The following question is considered: which of 15 zinc-doped crystals has a substitution energy of 3.0 eV, within 0.2 eV? The substitution energy is obtained with PBEsol in VASP, one candidate after another.

From earlier calculations, the change in volume per atom is known for each of the candidates. The table below gives these values.

| candidate | crystal structure | defect | change in volume (%) |
|---|---|---|---|
| AlPO4 | C222_1 | Zn-doped, cell of 24 atoms | 0.778 |
| CoNiSi4 | Pmmn | Zn-doped, cell of 24 atoms | 3.831 |
| GaInCu2O4 | P-3m1 | Zn-doped, cell of 32 atoms | -2.516 |
| AlGaO3 | R3c | Zn-doped, cell of 40 atoms | 0.411 |
| Al4Ni3Pt | Cmmm | Zn-doped, cell of 32 atoms | -0.134 |
| Al7Ga | Cmmm | Zn-doped, cell of 32 atoms | -0.415 |
| In2SbAs | R3m | Zn-doped, cell of 28 atoms | -2.057 |
| Li7NbO6 | R3 | Zn-doped, cell of 28 atoms | 1.712 |
| BaSrAl8 | C2/m | Zn-doped, cell of 30 atoms | -0.569 |
| ScAl3In2N6 | P3m1 | Zn-doped, cell of 36 atoms | -1.762 |
| Na3In2Ag | Fd-3m | Zn-doped, cell of 24 atoms | -0.161 |
| CoGe | P2_13 | Zn-doped, cell of 32 atoms | -0.088 |
| Hf2GaSb3 | P-4m2 | Zn-doped, cell of 24 atoms | -0.115 |
| AlMoSi | P3_212 | Zn-doped, cell of 27 atoms | -0.096 |
| AlN | wurtzite | Zn-doped, cell of 48 atoms | 0.598 |

The choice is guided by a trend seen in earlier results for zinc-doped crystals: among them, a larger change in volume per atom mostly goes with a higher substitution energy.

The calculation is first performed for Zn-doped Li7NbO6, yielding a substitution energy of 3.5 eV. The value is too high. The next candidate is therefore Zn-doped AlPO4, whose change in volume per atom is smaller, at 0.778 %, and for which 6.5 eV is obtained. The result obtained for Zn-doped AlPO4 does not follow the expected trend and moves away from the target. Hence the change in volume per atom is not all that counts, and additional candidates are calculated. A crystal with a smaller change in volume per atom is needed because the last value is too high. The choice falls on Zn-doped In2SbAs (change in volume per atom -2.057 %), which gives 0.4 eV. A straight line through the last two results places the target at a change in volume per atom of about -0.849 %. Of the candidates left, Zn-doped BaSrAl8 comes nearest, with -0.569 %, and it gives -0.2 eV. The calculation for Zn-doped BaSrAl8 leads away from the target, contrary to the rule of thumb. Other factors besides the change in volume per atom must be involved, and the search is resumed. Since the value falls short of the target, a candidate with a larger change in volume per atom is chosen, namely Zn-doped AlN (0.598 %). The calculation yields 4.6 eV. If the last two results are joined by a straight line, the target corresponds to a change in volume per atom of about 0.209 %. Among the remaining crystals, Zn-doped AlGaO3, at 0.411 %, lies nearest. It yields 3.1 eV. With this, the crystal that was sought has been found.